## Determination of the biaxial strain in the (010) plane at which ZnCdW2O8 (P2) attains a target strain normal to the plane

To locate the biaxial strain in the (010) plane giving a strain normal to the plane of 1.92 % (within 0.40 %) for ZnCdW2O8 (P2), a series of PET-OMat-S calculations was run in UPET 0.3.1. The grid of settings comprised -3, -1.5, +1.5 and +3 % only.

The search began at +1.5 %, where the value was −1.72 %.

The value obtained so far was too low. Since a crystal that is stretched in a plane usually gets thinner across it, the next run used −1.5 %, which gave 1.88 %.

This lay close enough to the target of 1.92 %, and the search stopped after two runs.